We want the thickness of a film with (11-20) faces at which BP (wurtzite) has a mean nearest-neighbour distance of 1.9335 Å. A deviation of up to 0.0020 Å is acceptable. The calculations use PBE in Quantum ESPRESSO. Only the settings 4.8, 8, 11.2 and 14.4 Å are open to us.

At 11.2 Å, the first run yields 1.9253 Å. The value lies below the target. One point does not fix the direction. So we try 4.8 Å next, which gives 1.9023 Å. Wrong direction. The run at 14.4 Å, on the opposite side, yields 1.9333 Å. This falls within the tolerance. No further runs are needed.

Here is the full list of runs, in the order in which they were made.

```
thickness (Å)  mean nearest-neighbour distance (Å)
11.2                                        1.9253
4.8                                         1.9023
14.4                                        1.9333
```